**Matching a target formation energy among crystals of space group R-3**

The aim is to find, among 11 crystals of space group R-3, a crystal with a formation energy of -2.79 eV/atom within 0.10 eV/atom. Candidates are calculated one after another with MACE-MPA-0 in MACE 0.3.16.

The volume per atom of each candidate is known from earlier calculations and is listed below.

```
candidate    volume per atom (Å³)
NaNbO3                      13.52
TiZnO3                      10.73
TaPb2BiO6                   15.62
La4ZrSi2O12                 12.01
InAgGe2O6                   14.23
Li2NbOsN6                   12.30
Ba2SrRuS6                   26.42
LaZn2SbO6                   13.98
La2GaInO6                   13.24
La2PtSnO6                   14.22
Co2Te3                      20.95
```

Within crystals of space group R-3, those with a larger volume per atom have mostly shown a higher formation energy in earlier results, and this guides the search.

Calculating TaPb2BiO6 first gives a formation energy of -1.90 eV/atom.

The result lies above the target. The next candidate therefore has a smaller volume per atom: La4ZrSi2O12, at 12.01 Å³, which gives -3.32 eV/atom.

A linear estimate based on the last two results points to a volume per atom of about 13.36 Å³, and La2GaInO6, the nearest remaining candidate at 13.24 Å³, yields -2.73 eV/atom.

The search is complete. The -2.73 eV/atom found for La2GaInO6 lies within the tolerance.